**Finding the strain along [001] under uniaxial stress that gives Zr2Cd2P3Cl3 (C2/m) the wanted mean nearest-neighbour distance**

The aim is to locate the strain along [001] under uniaxial stress for which Zr2Cd2P3Cl3 (C2/m) has a mean nearest-neighbour distance of 2.584 Å, accurate to 0.001 Å, and unnamed-code calculations at the PBE+D3(BJ) level serve this purpose. It should be kept in mind that the available settings are limited to 0, +1, +2 and +3 %.

The search begins at 0 %, where the result is 2.576 Å. The result so far was too low, and since stretching a crystal usually moves its atoms apart, the next run used +2 %, which gave 2.582 Å. On a linear estimate the target lies at about +2.7 %, and at +3 %, the nearest setting available, one obtains 2.584 Å. This lies within the tolerance, and the search ended there.